# Adjustment of pressure to reach a set volume per atom for Mg4ZnCdO6 (P2/m)

Calculations with SevenNet-0+D3(BJ) in SevenNet 0.13.0 were used to find at which pressure the volume per atom of Mg4ZnCdO6 (P2/m) came to 9.449 Å³, within 0.040 Å³. The available settings were limited to 0, 4, 8, 12 and 16 GPa, and no runs were made at other values.

The first run, at 0 GPa, gave 10.142 Å³. It was known that pressure lowers the volume per atom. As the value was too high, 4 GPa was chosen next, and it gave 9.889 Å³. A linear estimate from the last two runs gave about 11.0 GPa, and the calculation was therefore made at 12 GPa, the nearest setting, yielding 9.470 Å³. This was within the tolerance, and the search ended.